## Which of the crystals that contain tellurium has the wanted minimum optical phonon frequency

Candidates are 11 crystals that contain tellurium. Want minimum optical phonon frequency at 29.3 cm⁻¹, within 2.0 cm⁻¹. r2SCAN in the unnamed code, one at a time.

Below is the bulk modulus for every candidate, taken from earlier calculations.

```
candidate   structure  bulk modulus (GPa)
Cd4TeSe3         P3m1               47.87
CdHgTeSe         P3m1               44.23
Mg3TeS2          P3m1               49.48
CdTe              R3m               40.18
ThSbTe         P4/nmm               72.86
MgZnHgTe3        P3m1               41.58
ZrSnTe         P4/nmm               88.10
GaAgTe2         I-42d               46.26
CdHg2Te2Se       P3m1               43.02
ZnHgTeSe         P3m1               47.41
Ba2MgTeO6       Fm-3m              126.01
```

We pick using a trend seen before in crystals that contain tellurium. Those with a higher bulk modulus mostly have a higher minimum optical phonon frequency. The trend is not assumed beyond crystals that contain tellurium. CdTe first. Result: 24.2 cm⁻¹. This is below the target, so a crystal with a higher bulk modulus is next: CdHgTeSe, with 44.23 GPa. It gives 21.4 cm⁻¹. CdHgTeSe does not follow the rule. Other factors besides bulk modulus matter. Going on. Under target, so higher bulk modulus next. Candidate Mg3TeS2, bulk modulus 49.48 GPa. Result: 49.0 cm⁻¹. Linear estimate: bulk modulus near 45.73 GPa. Nearest remaining candidate is GaAgTe2, at 46.26 GPa. Got 30.3 cm⁻¹. This is the one. We stop here.